## Searching crystals that contain nitrogen for a target band gap

Among 11 crystals that contain nitrogen, which one has a band gap of 6.3 eV, within 0.2 eV? We calculate the band gap one candidate at a time with PBE+D3(BJ) in VASP.

Here is the volume per atom for each candidate, taken from earlier calculations:

| candidate | structure | volume per atom (Å³) |
|---|---|---|
| LaTaNO2 | Imma | 13 |
| BH12C3N | R3m | 8 |
| BN | P2_1/m | 9 |
| HgH4C4N2Cl2 | C2/m | 13 |
| AlN | rock salt | 8 |
| B12N11 | Cm | 9 |
| BN | Fmm2 | 9 |
| PH12C6SN3 | R3m | 9 |
| HgC2S2N2 | C2/m | 20 |
| TaN | wurtzite | 13 |
| ZrN | rock salt | 12 |

What guides the choice is a trend in earlier results for crystals that contain nitrogen: where the volume per atom is larger, the band gap is mostly smaller.

The first calculation is for LaTaNO2, and the result is 0.0 eV.

Since that is too low, BH12C3N, with a smaller volume per atom of 8 Å³, is next. Result: 6.4 eV.

This is the one we wanted, and the search ends after two runs.